Target: a band gap of 0.8 eV, within 0.1 eV. The candidates are 14 crystals that contain gallium. We run PBEsol calculations in the unnamed plane-wave code, one crystal after another.

We already have mean nearest-neighbour distances for all candidates from earlier calculations. They are listed below.

<table>
<tr><th>candidate</th><th>structure</th><th>mean nearest-neighbour distance (Å)</th></tr>
<tr><td>GaMo4Se8</td><td>F-43m</td><td>2.4383</td></tr>
<tr><td>YMnGa</td><td>P4/nmm</td><td>2.6631</td></tr>
<tr><td>AlGa2In2As5</td><td>I-4m2</td><td>2.4977</td></tr>
<tr><td>GaRh5P</td><td>P4/mmm</td><td>2.4524</td></tr>
<tr><td>Al6GaInAs8</td><td>Imm2</td><td>2.4647</td></tr>
<tr><td>Sc4GaPt3</td><td>R-3m</td><td>2.7910</td></tr>
<tr><td>ScGa2In3N6</td><td>Cm</td><td>2.0283</td></tr>
<tr><td>Al3GaO6</td><td>R3</td><td>1.8726</td></tr>
<tr><td>GaAuSb</td><td>P4/nmm</td><td>2.6575</td></tr>
<tr><td>GaInO3</td><td>R-3</td><td>1.9873</td></tr>
<tr><td>Ga3B2P5</td><td>R3m</td><td>2.1308</td></tr>
<tr><td>Sc5GaN6</td><td>P-62m</td><td>2.0700</td></tr>
<tr><td>GaIn4P5</td><td>R3m</td><td>2.4850</td></tr>
<tr><td>Gd2GaAu2P</td><td>P-6m2</td><td>2.7018</td></tr>
</table>

Among crystals that contain gallium, a larger mean nearest-neighbour distance mostly goes with a smaller band gap. This comes from earlier results. It helps us pick the next candidate.

We start with YMnGa. The result is 0.0 eV. Too low. We move to a smaller mean nearest-neighbour distance and try GaIn4P5 (2.4850 Å). The result is 0.5 eV. A straight line through the last two points hits the target near a mean nearest-neighbour distance of 2.3781 Å. The best remaining match is GaMo4Se8, at 2.4383 Å. Its result is 0.0 eV. With GaMo4Se8, the value moved away from the target. This shows that the mean nearest-neighbour distance is only a rough guide. Since the value is too low, we look for a smaller mean nearest-neighbour distance. Ga3B2P5 has 2.1308 Å. It gives 0.4 eV. This is too low. So we pick a crystal with a smaller mean nearest-neighbour distance: Sc5GaN6, at 2.0700 Å. It gives 0.7 eV. This crystal matches the target within the tolerance. The search is done.